Strain along [0001] under uniaxial stress and the band gap of ZnBeS2 (P3m1)

At which strain along [0001] under uniaxial stress does the band gap of ZnBeS2 (P3m1) reach 4.869 eV, within 0.010 eV? Calculations with PBE0@PBE in GPAW answer this. All structures were first relaxed with PBEsol. The calculations here used those structures. We can compute results at -2, -1, 0, +1 and +2 %, and at no other setting.

First, a run at 0 %. It gives 4.953 eV. The value is too high. A single run gives no direction, so we try +1 %. The result is 4.900 eV. The last two runs suggest, on a straight line, about +1.6 %. So the next run is at +2 %, the nearest setting. It gives 4.843 eV. Between the neighbouring settings +1 % and +2 %, the result passes the target of 4.869 eV. Neither result is within the tolerance. The closest value is 4.843 eV, from +2 %. A straight line between the two points meets the target at about +1.5 %.